The question is at which pressure the mean nearest-neighbour distance of In2CuAg (Pmm2) reaches 2.7142 Å, within 0.0050 Å, and PBEsol calculations in VASP are used to find it. Only 0, 4, 8 and 16 GPa are available as settings for the runs.

The search begins at 0 GPa, which gives 2.8131 Å. The value so far is too high, and since pressure usually brings the atoms closer together, the next setting to try is 8 GPa, which gives 2.7559 Å. A straight line through the last two runs reaches the target at about 13.8 GPa. The nearest available setting is 16 GPa, which gives 2.7132 Å. That is within the tolerance of the target, so the search stops here.